# Screening films with (010) faces that contain oxygen by ionisation energy

Calculations with PBEsol in VASP 6.6.1 are used to find which of 12 films with (010) faces that contain oxygen reaches an ionisation energy of 6.63 eV, within 0.08 eV. We go through the candidates one by one.

Earlier calculations give the mean nearest-neighbour distance of each candidate. The table below lists these values.

| candidate | crystal structure | film | mean nearest-neighbour distance (Å) |
|---|---|---|---|
| ZrO2(010) | P2_1/c | 5.2 Å | 1.9767 |
| ZrHfSeO3(010) | – | 10 Å, Se at the surface | 2.1990 |
| Nb2O5(010) | Pmmn | 12.9 Å | 1.8647 |
| SiGeO4(010) | Pc | 7.1 Å | 1.6279 |
| ZrTiPb2O6(010) | Amm2 | 8.0 Å | 2.0174 |
| KIO3(010) | P2_1/m | 9.6 Å | 1.9877 |
| Mg2SnO4(010) | Pbam | 4.9 Å | 1.9154 |
| TaVCdO6(010) | Cm | 7.4 Å | 1.8275 |
| ZrGeO4(010) | Cmmm | 6.7 Å | 1.9101 |
| LaTaO4(010) | Cmc2_1 | 14.7 Å | 2.0202 |
| Al2SiGeO7(010) | Cm | 11.8 Å | 1.7160 |
| HfGeO4(010) | Cmmm | 9.9 Å | 1.9359 |

Among films with (010) faces that contain oxygen, a larger mean nearest-neighbour distance has mostly gone with a lower ionisation energy in earlier results. This helps us decide which candidate to try. The first candidate is ZrTiPb2O6(010), which gives 5.46 eV. That is too low, so next we pick a crystal with a smaller mean nearest-neighbour distance: TaVCdO6(010), at 1.8275 Å. It gives 6.82 eV. Following the straight line through the last two results leads to a mean nearest-neighbour distance near 1.8540 Å. The best match left is Nb2O5(010), at 1.8647 Å. Its value is 5.80 eV. No crystal turned up this time. Taken together, the results and the search rule point to a mean nearest-neighbour distance between 1.8275 Å and 1.8647 Å. Yet every candidate still untried lies outside that interval. So the search closes here, and the best result remains that of TaVCdO6(010), with 6.82 eV.